We search 13 crystals of space group P4mm that contain silver for a density of 9.261 g/cm³, within 0.200 g/cm³, running PET-OMat-S in UPET for one candidate at a time.

The mean atomic masses of all candidates are available beforehand and listed here:

| candidate | mean atomic mass (u) |
|---|---|
| Cd3CoAgRu3 | 100.9 |
| Ti2Ta2Cu5Ag | 88.3 |
| Zr2Ti2CuAg | 74.9 |
| Al2CuAg | 56.3 |
| AlNiCuAg | 64.3 |
| Ti2Cu5AgW2 | 88.9 |
| Ti2CuAg | 66.8 |
| Cd3CoNi3Ag | 85.0 |
| HfTiAg3 | 110.0 |
| Ag4SbAs | 104.7 |
| Fe2Co3Ag3 | 76.5 |
| TiCuAgW | 100.8 |
| AlAg2Pt2As | 118.0 |

Earlier results for crystals of space group P4mm that contain silver point to a trend. A higher mean atomic mass mostly comes with a higher density, so we pick candidates accordingly.

For Ti2CuAg, the first crystal calculated, the density is 7.042 g/cm³. That's too low, so next is a crystal with a higher mean atomic mass: Ti2Cu5AgW2, at 88.9 u. It gives 10.222 g/cm³. Following a straight line through the last two points, we look for a mean atomic mass near 82.2 u. That leads to Cd3CoNi3Ag (85.0 u), with a result of 9.202 g/cm³. This is the crystal we were looking for, so the search ends here.